At what shear strain between [100] and [010] does the effective electron mass of BaSrTi2O6 (Cm) reach 0.90 mₑ, to within 0.02 mₑ? We answer this with calculations using PBE in VASP 6.6.1. Calculations are possible at 0, +1.8, +3.6 and +5.4 %, but not at any setting in between.

We start at 0 %, which gives 1.16 mₑ.

At the extreme setting the value is too high. With no setting further out to try, the search has to continue on the opposite side, and +3.6 % is the next candidate. Its result is 0.79 mₑ.

A linear estimate from the last two runs puts the target at about +2.5 %. The nearest setting we can use is +1.8 %, giving 0.91 mₑ.

That is within the tolerance, so the search finishes after three runs.